This search covers 14 crystals that contain silicon. The target elastic constant C13 is 48.73 GPa, within 5.00 GPa. Candidates are calculated one after the other with PBEsol in VASP.

The formation energy of every candidate is known from earlier calculations:

\begin{tabular}{lr}
\hline
candidate & formation energy (eV/atom) \\
\hline
SiGe4Sn (P3m1) & 0.0557 \\
VSi2 (P6\_422) & -0.5944 \\
SiSn (NiAs type) & 0.3147 \\
ZrHfSiGeO8 (I-4) & -2.9743 \\
SiSn3 (P-4m2) & 0.1013 \\
LuIn2Si (P4/mmm) & -0.3104 \\
TlSiP (R3m) & 0.1910 \\
ZrHfTiSiO8 (I-4) & -3.3129 \\
TaNbSi2 (P4/mmm) & -0.1687 \\
ZrSiO4 (I-4m2) & -2.9833 \\
ZrNbSi2 (R-3m) & -0.5149 \\
TaSi2 (I4/mmm) & -0.5046 \\
ZrSiC2 (P4/mmm) & 0.1969 \\
ZnSiO3 (R32) & -2.1759 \\
\hline
\end{tabular}

For crystals that contain silicon, earlier results link formation energy and elastic constant C13. A higher formation energy mostly comes with a lower elastic constant C13. The choice below follows this.

First candidate: SiGe4Sn. Its elastic constant C13 comes out at 30.20 GPa. The last result is too low, so the search moves to a lower formation energy. ZrNbSi2 (−0.5149 eV/atom) gives 121.83 GPa. A straight line through the last two results puts the target at a formation energy of about −0.0597 eV/atom. Closest among those left is TaNbSi2 (−0.1687 eV/atom), which gives 48.48 GPa. It matches 48.73 GPa within the tolerance. The search ends with this crystal.